For HfTeS (single layer), we look for the biaxial strain in its plane at which the mean nearest-neighbour distance comes to 2.665 Å, within 0.001 Å. Each run is a calculation with MACE-MPA-0 in MACE. Calculations are available only at the following settings: -0.5, 0, +0.5 and +1 %.

A first run at +0.5 % yields 2.673 Å. The value so far is too high. Since stretching a crystal usually moves its atoms apart, the next setting should lie on the side this indicates, so we try 0 %. It gives 2.669 Å.

Taking the last two runs and joining them with a straight line, we expect the target at roughly −0.50 %. The closest available setting, −0.5 %, gives 2.665 Å. The search therefore ends after three runs, since the result is within the tolerance.